## Selection by maximum zone-centre phonon frequency without LO shift among crystals with the Heusler structure

Of 12 crystals with the Heusler structure, the one whose maximum zone-centre phonon frequency without LO shift equals 316 cm⁻¹ to within 10 cm⁻¹ is to be identified. Calculations are done singly, with LDA using Quantum ESPRESSO 7.5. For each candidate, the volume per atom is available from earlier work and is summarised here.

```
candidate  volume per atom (Å³)
YInCu2                   16.779
Co2RuSi                  11.222
Li2AuPd                  12.646
Li2CdPd                  13.746
Al2CuRh                  12.752
CrCo2Si                  10.485
Li2AuAs                  13.958
TiTaRu2                  14.495
LiCu2Si                  10.993
Li2CuAs                  12.387
AlRu2Mo                  13.619
YInAu2                   19.741
```

For crystals with the Heusler structure, previous results indicate that the maximum zone-centre phonon frequency without LO shift is mostly lower when the volume per atom is larger. This is used to order the candidates. For LiCu2Si, the first candidate, the calculation gave 460 cm⁻¹. Too high. Following the rule of thumb, TiTaRu2 was chosen next for its larger volume per atom of 14.495 Å³, and it gave 220 cm⁻¹. Drawing a straight line through the previous two results pointed to a volume per atom of about 13.094 Å³. Among those left, Al2CuRh (12.752 Å³) was closest. Its result was 318 cm⁻¹. This identifies the crystal in question, and no further candidates were examined.